Calculations with PBE in GPAW are used to find out at which pressure the Fermi velocity of LiAl (Fd-3m) equals 5.309 ×10⁵ m/s, to within 0.020 ×10⁵ m/s. No run can be made at settings other than 0, 4, 8 and 12 GPa.

The starting point is 12 GPa, and the result there is 5.223 ×10⁵ m/s. The first run used the setting at one end of the available range, and its result was too low. Only settings on one side of it remain, so the next run uses 8 GPa, which gives 5.316 ×10⁵ m/s. With this result inside the tolerance, the workflow stops, having used two runs in total.